This section asks what share of Cl replaced by Br brings the lattice parameter a of NaCl (rock salt) to 5.9378 Å. A tolerance of 0.0200 Å applies, and the calculations use PBEsol in Quantum ESPRESSO 7.5. Runs can be carried out at 0, 25, 50, 75 and 100 %, and at no other setting.

The first setting tried is 50 %. It gives 5.7843 Å. The value so far falls short of the target. To find the direction, a second run is made at 75 %, which gives 5.8622 Å. A linear estimate from the last two results points to about 99 %. The closest setting that can be used is 100 %. It yields 5.9345 Å. With this value the target is reached within the tolerance. The search is complete.